Using GFN1-xTB in tblite, I look for the biaxial strain in the (11-20) plane at which the volume per atom of AlP (wurtzite) equals 20.9 Å³, within 0.1 Å³. For this exercise, runs are possible at -3.6, -2.4, -1.2 and 0 % only.

I start at 0 % and get 21.5 Å³. The value so far is too high. Since stretching a crystal usually gives it more volume, I know which side to search on, and I try −2.4 % next. It gives 20.9 Å³. That is within the tolerance, which ends the search.